Out of 9 crystals of space group R-3m that contain molybdenum, we wanted the one whose elastic constant C33 is 354.22 GPa, give or take 5.00 GPa. Each candidate was calculated in turn with EAM, using LAMMPS 22 Jul 2025. Here is the mean nearest-neighbour distance of each candidate, taken from earlier calculations:

\begin{tabular}{lr}
\hline
candidate & mean nearest-neighbour distance (Å) \\
\hline
Ta2W4Mo & 2.732 \\
TiTaW2Mo4 & 2.751 \\
TiMo3 & 2.746 \\
W2Mo5 & 2.725 \\
TaW6Mo & 2.753 \\
ZrTaW2Mo4 & 2.746 \\
Ti3Mo2 & 2.763 \\
Ta2Mo3 & 2.738 \\
Ta3Mo2 & 2.760 \\
\hline
\end{tabular}

The choice is guided by earlier results for crystals of space group R-3m that contain molybdenum: in those, a larger mean nearest-neighbour distance mostly came with a lower elastic constant C33.

Starting with W2Mo5, the calculated elastic constant C33 is 464.55 GPa. That is too high, so the next candidate should have a larger mean nearest-neighbour distance: TiMo3, with a mean nearest-neighbour distance of 2.746 Å. It gives 356.60 GPa. This crystal is the answer, since its result is within the tolerance of the target.